Which of 10 crystals of space group R-3m has a minimum direct gap of 0.5 eV, within 0.1 eV? We calculate the minimum direct gap for one candidate at a time, with r2SCAN in VASP 6.6.1. The geometries are those relaxed with PBEsol, not with the method used for the values.

The table gives the known mean atomic mass of each candidate.

```
candidate  mean atomic mass (u)
MgO2                         19
SnPb4Te5                    159
TlBiSe2                     143
Pb5Se2S3                    129
NaRhO2                       39
Pb5Te2S3                    139
SnPb4Se5                    134
CaCN2                        20
Ca2IN                        55
YScGa2N4                     41
```

For crystals of space group R-3m, earlier results link the two properties: when the mean atomic mass is higher, the minimum direct gap is mostly smaller. We choose candidates with this in mind.

NaRhO2 goes first. It gives 1.9 eV. We need a lower value, so we move to a higher mean atomic mass. Pb5Se2S3 has 129 u and gives 0.5 eV. This is within the tolerance of the target, and the search stops after two runs.